# Among crystals of space group I4/mcm that contain gallium, a crystal with the right volume per atom

Which of 8 crystals of space group I4/mcm that contain gallium has a volume per atom of 19.5 Å³, within 0.5 Å³? To find out, the volume per atom is calculated with PBEsol in VASP 6.6.1, one candidate at a time. Each candidate comes with a known mean atomic mass, collected in the table below.

<table>
<tr><th>candidate</th><th>mean atomic mass (u)</th></tr>
<tr><td>GaPt3</td><td>163.7</td></tr>
<tr><td>GaInS2</td><td>62.2</td></tr>
<tr><td>NaGaTe2</td><td>87.0</td></tr>
<tr><td>GaTlS2</td><td>84.6</td></tr>
<tr><td>ScGaO3</td><td>32.5</td></tr>
<tr><td>NaGaSe2</td><td>62.7</td></tr>
<tr><td>YGaO3</td><td>41.3</td></tr>
<tr><td>LaGaO3</td><td>51.3</td></tr>
</table>

For crystals of space group I4/mcm that contain gallium, previous calculations show that those with a higher mean atomic mass usually also have a larger volume per atom, and the search makes use of this trend.

The calculation begins with NaGaTe2 and returns 27.6 Å³.

The value lies above the target. A lower mean atomic mass is needed, and ScGaO3, with 32.5 u, gives 10.3 Å³.

A straight line through the last two results puts the target at a mean atomic mass of about 61.5 u. Of the crystals left, GaInS2 comes closest with 62.2 u, and it gives 22.2 Å³.

A linear estimate places the target at a mean atomic mass of around 55.5 u, so the next candidate is LaGaO3, whose mean atomic mass is 51.3 u. It gives 11.6 Å³.

After four runs, the search ends without a match. Judging by the results gathered so far and the rule that steered the search, the crystal we are looking for should have its mean atomic mass somewhere between 51.3 u and 62.2 u, yet none of the candidates still untried falls in that window. The nearest result came from GaInS2, at 22.2 Å³.